The biaxial strain in the (0001) plane at which In2CS (R3m) reaches a chosen strain normal to the plane

At which biaxial strain in the (0001) plane does In2CS (R3m) have a strain normal to the plane of 0.60 %, within 0.10 %? To find out, we run LDA calculations in CP2K at several settings. Calculations are available only at -2, -1, +1 and +2 %, so the answer has to be chosen from among these settings.

At +2 %, the first run gives a value of −1.09 %.

We know that a crystal that is stretched in a plane usually gets thinner across it. With the value so far too low, this tells us to continue with −1 %, and that run yields 0.55 %. The result agrees with 0.60 % to within the tolerance, and no further runs are needed.